## The surface energy of films that contain strontium and the search for a set value

The search covers 8 films that contain strontium. Target: a surface energy of 1.2 J/m², within 0.1 J/m². Each run is one PET-MAD-S 1.6+D3(BJ) calculation in UPET for one candidate. Here is the mean nearest-neighbour distance for each candidate, taken from earlier calculations.

```
candidate       crystal structure    film  mean nearest-neighbour distance (Å)
SrIn2P2(11-20)           P6_3/mmc   4.1 Å                                2.578
Sr4MgZnN4(100)               Cmmm  10.8 Å                                2.154
SrHfO3(100)                  Pnma   8.6 Å                                2.103
SrF2(111)                fluorite  10.1 Å                                2.483
Sr3P4(010)                   Fdd2   4.3 Å                                2.582
Sr2CaF6(11-20)              P-3m1   5.9 Å                                2.359
SrBi2O6(11-20)              P-31m   8.4 Å                                2.107
SrB6(110)                   Pm-3m  14.8 Å                                1.867
```

Earlier results for films that contain strontium show that a larger mean nearest-neighbour distance mostly goes with a lower surface energy. This guides the choice.

1. We calculate SrHfO3(100) first. It gives 1.7 J/m².
2. Too high. We move to a larger mean nearest-neighbour distance and pick Sr4MgZnN4(100), whose mean nearest-neighbour distance is 2.154 Å. This gives 0.7 J/m².
3. A straight line through the last two results reaches the target at a mean nearest-neighbour distance near 2.128 Å. The closest candidate still left is SrBi2O6(11-20) (2.107 Å), which gives 1.2 J/m².

So the search ends with this crystal, close enough to 1.2 J/m².